**Screening of crystals that contain sodium by density**

This search looked among 14 crystals that contain sodium for one with a density of 5.014 g/cm³, within 0.200 g/cm³, calculating one candidate after another with PBE in SIESTA.

For all candidates the mean atomic mass was known in advance:

```
candidate    structure  mean atomic mass (u)
NaScInHg        P4/nmm                  95.8
NaLiNi2O4         C2/m                  26.4
CsRbNa4B2O6       Pmm2                  30.6
Na2TaNbSe6          R3                  79.4
NaCuO2          Cmc2_1                  29.6
Na2MnCl4          Pbam                  34.7
NaInTe2         I4/mcm                  98.3
K5NaAu2O2       I4/mmm                  64.4
Na2ClF          P4/mmm                  25.1
Na6ZnTl2          C2/m                  68.0
Na3AsSe4       P-42_1c                  57.5
BaNaLi4Si2      P2_1/m                  30.5
CsNaCd8Bi6        Pmmm                 144.3
Na2TaNbS6           R3                  51.2
```

For crystals that contain sodium, a higher mean atomic mass had mostly gone with a higher density in earlier results, and this was used to decide which candidate to try. The search began with Na2TaNbS6, which gave 3.878 g/cm³. Too low, so the search moved to a higher mean atomic mass, choosing Na2TaNbSe6 at 79.4 u. It gave 5.150 g/cm³. This was the crystal that was sought, and the search stopped after two runs.